This search looked for a crystal among 12 crystals that contain niobium with a formation energy of -2.88 eV/atom, within 0.10 eV/atom. The formation energy was computed one candidate at a time, with r2SCAN in VASP 6.6.1.

For all candidates, the mean atomic mass was already available, as shown in the table.

```
candidate	mean atomic mass (u)
NbRe3 (Cmmm)	162.9
Ta3NbW2C6 (P-62m)	89.6
Nb3AlAgMo3 (Pmm2)	87.7
Nb2Ni5Pd5 (Pmmm)	84.3
TaNb6 (I4/mmm)	105.5
KYNb2O6 (I-42m)	41.0
Nb5W2 (I4/mmm)	118.9
TaNbMo6 (P4/mmm)	106.2
Ba2NbSnO6 (I4/m)	58.2
TaNb2CN2 (P-3m1)	67.8
NbMoCN (Pm)	53.7
NbO2 (fluorite)	41.6
```

For crystals that contain niobium, earlier results had shown that a higher mean atomic mass mostly went with a higher formation energy. The next candidate was chosen with this in mind.

For the first candidate, Nb3AlAgMo3, the formation energy was 0.04 eV/atom.

This was too high, so a crystal with a lower mean atomic mass was chosen next: KYNb2O6, whose mean atomic mass was 41.0 u. It gave -2.93 eV/atom.

This identified the crystal that had been sought, so no more candidates were checked.